Search over share of N replaced by P for a target lattice parameter c in NbN (NiAs type)

At which share of N replaced by P does the lattice parameter c of NbN (NiAs type) come to 5.6154 Å, within 0.0200 Å? This is determined by calculations with PET-OMAD-S in UPET 0.3.1. Runs can only be made at the following settings: 0, 5.56, 12.5 and 25 %.

Run 1 at 5.56 %: 5.5478 Å. Since the value is too low and one run does not show the trend, the next run is at 12.5 %. Result: 5.6022 Å. This is within tolerance of the target, and the search ends.